A target effective electron mass among crystals of space group P312

Among 11 crystals of space group P312, we look for an effective electron mass of 1.40 mₑ within 0.05 mₑ, computing each candidate with PBEsol in Quantum ESPRESSO 7.5. Before the search starts, we list the band gap of each candidate from earlier calculations.

| candidate | band gap (eV) |
|---|---|
| BaTaSbO6 | 2.74 |
| CaZrMoO6 | 2.72 |
| SrHf2Si6PbO18 | 4.17 |
| MnAsPO6 | 1.16 |
| CaHfMoO6 | 2.67 |
| CdSnPbCl6 | 1.65 |
| LiMgAlF6 | 7.61 |
| AlGaCu2O4 | 1.44 |
| PbSbAsO6 | 1.92 |
| SnSiO4 | 1.96 |
| LiZnAlF6 | 5.68 |

For crystals of space group P312, earlier results link a larger band gap with a larger effective electron mass in most cases. The next choice relies on this. The search opens with AlGaCu2O4. Its effective electron mass is 0.55 mₑ. Since the result is too low, we go to a larger band gap: SrHf2Si6PbO18, at 4.17 eV, gives 1.40 mₑ. This crystal is the one the search looks for, and the search ends after two runs.